# Selecting from crystals that contain selenium a crystal with a chosen minimum direct gap

Calculations with PBE+D3(BJ) in GPAW are used to find which of 8 crystals that contain selenium has a minimum direct gap of 1.17 eV, within 0.04 eV. They are made for one candidate at a time. Previous calculations provide the mean nearest-neighbour distance for all candidates. They are shown in the table that follows.

```json
[
  {"candidate": "Bi4Te5Se (Pm)", "mean nearest-neighbour distance (Å)": 3.04},
  {"candidate": "Al2SeS (P6_3mc)", "mean nearest-neighbour distance (Å)": 2.38},
  {"candidate": "Mo2SeS3 (Pmm2)", "mean nearest-neighbour distance (Å)": 2.42},
  {"candidate": "GaSe (P6_3mc)", "mean nearest-neighbour distance (Å)": 2.47},
  {"candidate": "W3MoTe3Se4S (Pm)", "mean nearest-neighbour distance (Å)": 2.55},
  {"candidate": "HfPtSe2S2 (Pm)", "mean nearest-neighbour distance (Å)": 2.48},
  {"candidate": "Al2SeS (Cm)", "mean nearest-neighbour distance (Å)": 2.36},
  {"candidate": "Ga4SeS3 (P3m1)", "mean nearest-neighbour distance (Å)": 2.39}
]
```

Within crystals that contain selenium, earlier results show a larger mean nearest-neighbour distance mostly paired with a smaller minimum direct gap, and this is what guides the choice here.

The search starts with Ga4SeS3. Its minimum direct gap is 1.34 eV. The result lies above the target. We therefore turn to a crystal with a larger mean nearest-neighbour distance, namely Mo2SeS3 (2.42 Å), and obtain 1.17 eV. This crystal is therefore the one we were looking for.